### The ionisation energy of films that contain aluminium and the search for a target value

The aim is to find, among 11 films that contain aluminium, a crystal whose ionisation energy is 5.776 eV within 0.040 eV. Each candidate is calculated in turn with PBEsol in GPAW. The table lists the band gap for each candidate, taken from earlier calculations.

| candidate | crystal structure | film | band gap (eV) |
|---|---|---|---|
| LiAlS2(11-20) | P3m1 | 11.3 Å | 2.358 |
| AlIn2N3(010) | Imm2 | 5.1 Å | 0.246 |
| Al5InAs3P3(010) | Cm | 12.0 Å | 0.995 |
| Al2CO(11-20) | P-6m2 | 6.9 Å | 2.275 |
| Na3AlGeSe(010) | Ima2 | 20.6 Å | 0.443 |
| Al2GaP3(010) | Imm2 | 5.8 Å | 0.485 |
| Al2BP3(100) | I-4m2 | 3.6 Å | 1.311 |
| AlGa2BAs4(11-20) | P3m1 | 3.8 Å | 1.357 |
| AlGa2As3(100) | Imm2 | 6.0 Å | 0.193 |
| AlGa2P3(11-20) | P3m1 | 3.9 Å | 1.972 |
| GaAlN2(11-20) | R3m | 9.4 Å | 2.109 |

Earlier results for films that contain aluminium show that those with a larger band gap mostly have a higher ionisation energy, and this guides the choice.

First up is Al5InAs3P3(010), with a result of 5.415 eV.

Since the value is too low, Al2BP3(100) follows, with its larger band gap of 1.311 eV. The result is 5.295 eV.

With Al2BP3(100), the result moves away from the target despite its band gap. The rule of thumb is only a guide, and the search continues. Since the value is too low, AlGa2P3(11-20) follows, with its larger band gap of 1.972 eV. The result is 5.669 eV.

The last two results, joined by a straight line, suggest a band gap of about 2.161 eV. Among the remaining crystals, GaAlN2(11-20) at 2.109 eV is closest. It gives 5.782 eV.

It is therefore the crystal that was sought, and no further candidates need checking.